### A crystal with a set maximum gap near the Fermi level among point defects in crystals that contain cadmium

Search among 13 point defects in crystals that contain cadmium for a maximum gap near the Fermi level of 0.335 eV within 0.070 eV, calculating one candidate at a time with r2SCAN in GPAW. Distance to the site's neighbours for each candidate, from earlier calculations:

| candidate | crystal structure | defect | mean distance to neighbours (Å) |
|---|---|---|---|
| CdGeP2 | I-42d | Mg-doped, cell of 32 atoms | 2.534 |
| Cd3Hg2Te5 | R3m | Sb-doped, cell of 30 atoms | 2.745 |
| MgCd2Te2Se | P3m1 | Bi-doped, cell of 24 atoms | 2.839 |
| SrCd2As2 | P-3m1 | Ca-doped, cell of 30 atoms | 3.125 |
| CdSnF6 | R-3 | In-doped, cell of 32 atoms | 2.130 |
| CdZnS2 | P3m1 | Mg-doped, cell of 36 atoms | 2.472 |
| CdAs2 | I4_122 | In-doped, cell of 24 atoms | 2.777 |
| CdHgS2 | R3m | Se-doped, cell of 28 atoms | 2.646 |
| MgZnCd2Se4 | Amm2 | Al-doped, cell of 32 atoms | 2.430 |
| Cd4TeS3 | P-43m | Br-doped, cell of 32 atoms | 2.918 |
| MgZnCd2O4 | Pm | In-doped, cell of 32 atoms | 2.078 |
| CdTe | zinc blende | 25% Si | 2.588 |
| BeCdGe2P4 | I-4 | Hg-doped, cell of 40 atoms | 2.505 |

In earlier results for point defects in crystals that contain cadmium, the maximum gap near the Fermi level is mostly smaller when the distance to the site's neighbours is larger. This is used to pick candidates.

The first candidate, Bi-doped MgCd2Te2Se, gives 0.261 eV. The value lies below the target, and a candidate with a smaller distance to the site's neighbours is taken: In-doped CdAs2 (2.777 Å), which gives 0.338 eV. That meets the target. The search ends with this crystal after two runs.